Crystals that contain antimony: crystal with a given estimated Vickers hardness

We seek, among 9 crystals that contain antimony, one whose estimated Vickers hardness is 4.65 GPa within 0.09 GPa, calculating the estimated Vickers hardness of one candidate at a time with AM05 in SIESTA.

For each candidate, the bulk modulus is already available from earlier calculations:

\begin{tabular}{lr}
\hline
candidate & bulk modulus (GPa) \\
\hline
BSb (wurtzite) & 98 \\
GaAlSb2 (R3m) & 52 \\
AlGaIn2Sb4 (P-42m) & 40 \\
Ga2SbP (P-4m2) & 61 \\
GaSb (wurtzite) & 50 \\
AlSb (wurtzite) & 53 \\
Ga2InSb3 (Imm2) & 47 \\
Al2SbP (P-4m2) & 65 \\
InSb (zinc blende) & 42 \\
\hline
\end{tabular}

Trend for crystals that contain antimony from earlier results: higher bulk modulus, mostly higher estimated Vickers hardness. The candidates are chosen accordingly.

First, InSb. Result: 3.23 GPa. Too low. Next candidate, higher in bulk modulus: GaAlSb2 (52 GPa), with 4.73 GPa. The target is 4.65 GPa, and this crystal meets it. Total: two runs.